A search among crystals that contain magnesium for a given effective electron mass

An effective electron mass of 0.112 mₑ, within 0.010 mₑ, is sought among 12 crystals that contain magnesium, calculating the candidates one by one with PBE+D3(BJ) in CP2K. Before these calculations, the structures were relaxed with r2SCAN.

Earlier calculations give the band gap of each candidate, as listed in the table below.

| candidate | structure | band gap (eV) |
|---|---|---|
| MgAlInO4 | Imma | 2.7 |
| Sr2MgPb2O7 | P-42_1m | 1.6 |
| Mg2ZnCd2HgTe6 | C2 | 0.8 |
| MgCd2Te3 | Imm2 | 1.1 |
| Mg2Cd4Te5S | Cm | 0.9 |
| MgCd2TeS2 | Cc | 1.2 |
| MgSiO3 | P2_1/c | 4.9 |
| Sr2MgSn2O7 | P-42_1m | 2.5 |
| Mg2Ge3O8 | C2/m | 3.3 |
| Mg3TeSeS | P3m1 | 1.5 |
| MgCd2S3 | Imm2 | 1.7 |
| MgCd2Te2S | Imm2 | 0.9 |

In crystals that contain magnesium, as earlier results show, the effective electron mass mostly rises with the band gap, being larger where the band gap is larger, and the choice follows this. The calculation for Sr2MgSn2O7, taken first, yields 0.396 mₑ. Since the result lies above the target, the next candidate should have a smaller band gap. The choice is Mg2ZnCd2HgTe6 (0.8 eV), giving 0.071 mₑ. The result is too low, which points to a larger band gap. The next candidate is therefore MgCd2TeS2, with a band gap of 1.2 eV, and it gives 0.137 mₑ. Since the result is too high, MgCd2Te2S is taken next, with its smaller band gap of 0.9 eV. It gives 0.109 mₑ. This crystal is therefore the one sought, found after four runs.